The target is a volume per atom of 16.04 Å³ for AlAgPt2Mo12 (P2/m), within 0.03 Å³. The setting to vary is biaxial strain in the (010) plane. Each run uses EAM in LAMMPS. The settings at which a calculation may be performed are restricted to -3, -2, -1 and 0 %.

At 0 %, the first run yields 16.26 Å³. So far the result was too high. It is known that stretching a crystal usually gives it more volume. That pointed to -2 % as the next setting. The run gave 15.84 Å³. A linear estimate puts the target near -1.0 %. The nearest setting available is -1 %. There the result is 16.05 Å³. At -1 % the value is 16.05 Å³. That is within the tolerance. The search is done after three runs.